The target is a mean nearest-neighbour distance of 2.667 Å for GeTeSe (single layer), with an accepted deviation of 0.001 Å. The required biaxial strain in its plane is found from a series of r2SCAN calculations in VASP 6.6.1. Only the settings -1, -0.5, 0, +0.5 and +1 % are available for runs.

A first calculation at +0.5 % yields 2.661 Å. The next setting is +1 %, since the value so far is too low and stretching a crystal usually moves its atoms apart. The run with +1 % returns 2.667 Å. The target is thereby met within the tolerance, so no further runs are made.